Using PBEsol in VASP 6.6.1, we look for the pressure that brings the Poisson's ratio of ZrCo2Si2 (I4/mmm) to 0.2612, with a tolerance of 0.0010. The available settings are limited to 0, 5, 10, 15 and 20 GPa.

Our first try is at 20 GPa, which gives 0.2776. The value from the first run, made at one end of the range of settings, is too high. The remaining candidates all lie on one side of it. Taking 10 GPa next, we get 0.2671.

Drawing a straight line through the last two results, we expect the target near 4.4 GPa. We take the closest available setting, 5 GPa, and get 0.2609. This is close enough to the target, and no further runs are needed.